## Finding a target maximum zone-centre phonon frequency without LO shift among crystals of three elements

11 crystals of three elements. Looking for a maximum zone-centre phonon frequency without LO shift of 361.0 cm⁻¹ (within 20.0 cm⁻¹). One calculation per candidate, PET-MAD-S 1.6 in UPET 0.3.1.

The table lists the mean nearest-neighbour distance for each candidate. These values come from earlier calculations.

```
candidate  structure  mean nearest-neighbour distance (Å)
ZrTaN2          C2/m                               2.2217
InCuTe2         R-3m                               2.8638
W5Si2Ge         Ima2                               2.5189
Ti2SnC      P6_3/mmc                               2.3475
CaBeS4        P2_1/c                               2.2591
Ga2GeTe        I-42d                               2.5094
SnSiO4          Cmmm                               1.8346
Ga2InSb3       I-4m2                               2.6958
TiSnO3        P2_1/m                               1.8876
SrHfSb6           Cm                               2.9445
Nb8AsP7           C2                               2.5377
```

Among crystals of three elements, earlier results link a larger mean nearest-neighbour distance to a lower maximum zone-centre phonon frequency without LO shift in most cases. The choice follows this.

Run 1 is ZrTaN2. Its maximum zone-centre phonon frequency without LO shift comes out at 672.8 cm⁻¹. Too high. Next comes Ga2InSb3, whose mean nearest-neighbour distance is larger at 2.6958 Å. Its result is 211.7 cm⁻¹. Linear estimate for mean nearest-neighbour distance: 2.5423 Å. Nb8AsP7 is closest among those left, with 2.5377 Å. Value 368.4 cm⁻¹. This is the crystal we were looking for. The search ends.